Search over strain along a shortest lattice vector under uniaxial stress for a prescribed film height of WS2 (single layer)

Objective: find the strain along a shortest lattice vector under uniaxial stress at which the film height of WS2 (single layer) reaches 3.49 Å within 0.01 Å. Each run is a PBE calculation in Quantum ESPRESSO 7.5. Runs are available only at the following settings: 0, +1.5, +3 and +6 %.

The first run is made at +1.5 % and gives 3.47 Å. Since the value falls short of the target and a single point gives no slope, a run at +3 % follows. Result: 3.46 Å. Assuming a linear dependence between the last two runs gives −1.5 %. The closest setting available, 0 %, yields 3.49 Å. This meets the target within the tolerance, which concludes the search.